We have 14 crystals of three elements and want the one with a density of 3.73 g/cm³, allowing 0.10 g/cm³. The density is calculated with GFN1-xTB in tblite for one candidate at a time.

The table below lists the mean atomic mass of each candidate, which is already known.

| candidate | structure | mean atomic mass (u) |
|---|---|---|
| SiGe2Sn | C2/m | 73 |
| Si5CN8 | R-3m | 19 |
| Ga5AsP4 | Imm2 | 55 |
| Zr2AuSe4 | spinel | 99 |
| B2PN | I-42d | 17 |
| ZrTi4N5 | C2/m | 35 |
| Ga3AlAs4 | Cm | 67 |
| Ga4BAs5 | R3m | 66 |
| HfSi4C5 | Imm2 | 35 |
| B5SbP4 | Imm2 | 30 |
| Ti2CN | P3m1 | 30 |
| Al2InP3 | Cmc2_1 | 44 |
| In6SbAs5 | P3m1 | 99 |
| SiGe7Sn4 | P3m1 | 84 |

For crystals of three elements, a higher mean atomic mass mostly goes with a higher density, according to earlier results. This helps us decide which candidate to try.

We start with HfSi4C5. Its density is 4.79 g/cm³.

That is too high, so the next candidate should have a lower mean atomic mass: B2PN, with 17 u. It gives 3.19 g/cm³.

From a linear estimate based on the last two runs, the target should lie at a mean atomic mass near 23 u. The closest candidate left is Si5CN8, with 19 u. Its result is 3.71 g/cm³.

That is close enough to the target of 3.73 g/cm³, so the search ends with this crystal after three runs.